The question was at which biaxial strain in its plane the band gap of GeSe (single layer) comes to 1.40 eV, within 0.04 eV. I answered it by calculations with GLLB-SC in GPAW 26.7.0. For the structures themselves, I relied on an earlier relaxation with PBE. Only the settings -2, -1, 0, +1 and +2 % can be run, and no values in between.

A first run at +2 % gave a value of 2.14 eV. With the extreme setting of the first run giving too high a result, every remaining candidate lay on a single side of it. Of these, +1 % was tried next, and the calculation returned 2.02 eV.

Since the last step helped but did not go far enough, I continued to -1 %, which gave 1.66 eV. The last two runs, joined by a straight line, suggest about -2.4 %. At -2 %, the nearest setting available, the result was 1.39 eV. With this result the target is met within the tolerance, after four runs.